Sought among 12 crystals of space group I-4m2: a maximum zone-centre phonon frequency without LO shift of 223.1 cm⁻¹, within 30.0 cm⁻¹. Candidates are calculated one at a time with MACE-MPA-0 in MACE. From previous calculations, the candidates have the following bulk moduli:

```
candidate    bulk modulus (GPa)
Si3GeC2                  143.90
NiPtSi                   173.38
ZrHfSi2O8                206.52
MnFeNi2                  159.11
ZrCoMoSi2                176.98
In5AsP4                   65.69
ZrNiPtSi2                178.33
Al3Ga4BiAs6               62.38
SrMnCoAs2                 62.11
Ga5AsP2N2                 76.89
ScNbSi2O8                199.03
SrNiWAs2                  73.82
```

For crystals of space group I-4m2, earlier results link a higher bulk modulus mostly to a higher maximum zone-centre phonon frequency without LO shift. The choice of candidates follows this.

Starting with NiPtSi: maximum zone-centre phonon frequency without LO shift 314.0 cm⁻¹.

Above the target, so a lower bulk modulus is tried next. MnFeNi2, at 159.11 GPa, gives 241.9 cm⁻¹.

This crystal is the one looked for, and the search ends here.